**How the pressure sets the lattice parameter b of LuZrAu3Pt (Cm)**

The question is simple: for which pressure does the lattice parameter b of LuZrAu3Pt (Cm) come to 3.52 Å, within a margin of 0.01 Å? Calculations with PBE in the unnamed plane-wave code supply the answer. Any answer has to come from a short list, since runs are available at 0, 4, 8 and 16 GPa and nowhere in between.

At 0 GPa, the starting point, the result is 3.60 Å. So far the value is too high. Since pressure usually shortens the lattice parameters, the next setting to try is 4 GPa, which gives 3.56 Å.

On a straight line through the last two points, the target falls at about 8.0 GPa. The closest setting we can use is 8 GPa, and it yields 3.53 Å. Close enough to the target of 3.52 Å, that result ends the search.